Searching crystals of three elements for a target elastic constant C11

One at a time, candidates from 11 crystals of three elements are calculated with PET-OMAD-S in UPET 0.3.1 until one shows an elastic constant C11 of 94.22 GPa, within 7.00 GPa.

The mean nearest-neighbour distance of every candidate is known from previous calculations and is collected in the following table.

| candidate | structure | mean nearest-neighbour distance (Å) |
|---|---|---|
| Ca3SnS | Pm-3m | 2.84 |
| CsLiS | P4/nmm | 2.83 |
| Zn2SeS | P4/mmm | 2.57 |
| Mg2SnS3 | P-3m1 | 2.66 |
| Li3MgCd4 | P-4m2 | 2.86 |
| ZrPt2Si2 | I4/mmm | 2.47 |
| GaCuAg | I4mm | 2.59 |
| Ba3PbO | Pm-3m | 2.94 |
| In5As3N2 | R3m | 2.36 |
| Zr8C7N | Fm-3m | 2.33 |
| CaAl2Si2 | P-3m1 | 2.60 |

Since earlier results for crystals of three elements mostly pair a larger mean nearest-neighbour distance with a lower elastic constant C11, the candidates are chosen accordingly.

The calculation for the first candidate, GaCuAg, yields 105.42 GPa.

To bring the value down, a crystal with a larger mean nearest-neighbour distance is needed. Mg2SnS3, with 2.66 Å, gives 116.50 GPa.

The rule of thumb fails for Mg2SnS3, whose result lies further from the target. Other things besides the mean nearest-neighbour distance matter, and the search continues. Since the value is too high, Ca3SnS is chosen next for its larger mean nearest-neighbour distance of 2.84 Å. It yields 105.09 GPa.

The value exceeds the target, so the search moves to a larger mean nearest-neighbour distance, taking Li3MgCd4 (2.86 Å). Its result is 91.08 GPa.

The result agrees with 94.22 GPa within the tolerance, which identifies this crystal as the one sought.